CP2K calculations with LDA guide the search. The target is a volume per atom of 11.860 Å³ for ZrCo6Si3Ge3 (P-6m2), within 0.008 Å³. We vary the strain along [1-100] under uniaxial stress. Only a fixed set of settings is available: -0.8, 0, +0.8 and +1.6 %.

The search starts at 0 %, with a result of 11.917 Å³. Physics points the way here: stretching a crystal usually gives it more volume. With the value too high, we pick -0.8 %. The result is 11.863 Å³. We are within the tolerance now, and the search stops after two runs.